Task: find the share of Al replaced by In that gives AlN (rock salt) a lattice parameter a of 4.2915 Å, within 0.0300 Å. The answer comes from PBE+D3 calculations done in CP2K. The available settings are 0, 25, 50, 75 and 100 %, and no others can be run.

Starting at 50 %, the calculation gives 4.4458 Å. That is too high. One run does not show which way to go, so a second run is made at 75 %. It gives 4.5851 Å. A linear estimate from the last two runs points to about 22 %. The closest setting on offer is 25 %. It gives 4.2746 Å. That meets the target within the tolerance, so the search finishes with three runs.

The runs above are gathered in one table, in the order of calculation.

```
share replaced (%)	a (Å)
50	4.4458
75	4.5851
25	4.2746
```